Target band gap among crystals that contain yttrium

Sought is a crystal among 8 crystals that contain yttrium whose band gap is 4.9 eV (within 0.2 eV). Candidates are calculated one after the other with WC, using SIESTA. Prior to these calculations, the structures were relaxed with LDA.

Known values of mean atomic mass for all candidates are given in the following table.

```
candidate  structure  mean atomic mass (u)
YTaO4          P-4m2                  55.6
Y2Sc5N7         R-3m                  35.8
Y2CdSe4       spinel                  86.6
Y2Sc3N5         R-3m                  38.3
YSc2N3        I4/mmm                  36.8
LaYH6O6          P-6                  23.6
YH3O3         P6_3/m                  20.0
YAlO3            R-3                  32.8
```

Among crystals that contain yttrium, a higher mean atomic mass has mostly been found together with a smaller band gap in earlier results. The choice of the next candidate was guided by this.

First, YTaO4 is tried, giving 2.3 eV.

The value lies below the target, and a candidate with a lower mean atomic mass is taken: YAlO3 (32.8 u), which gives 4.8 eV.

The target of 4.9 eV is met by YAlO3, with 4.8 eV. Two runs were needed.